## Adjusting biaxial strain in the (0001) plane to reach a chosen in-plane stress in LaLuSO2 (P3m1)

This search varies the biaxial strain in the (0001) plane for LaLuSO2 (P3m1). The target in-plane stress is 1.94 GPa, within 0.20 GPa. Each run is a calculation with PBE in VASP 6.6.1. Calculations can be done at -1.5, -0.75, +0.75 and +1.5 % and at no other setting.

Run 1 is at +0.75 %. It gives 1.00 GPa. The value so far is too low. Since more stretching needs more tensile stress, the next setting is +1.5 %. It gives 1.94 GPa. This is within the tolerance. The search ends.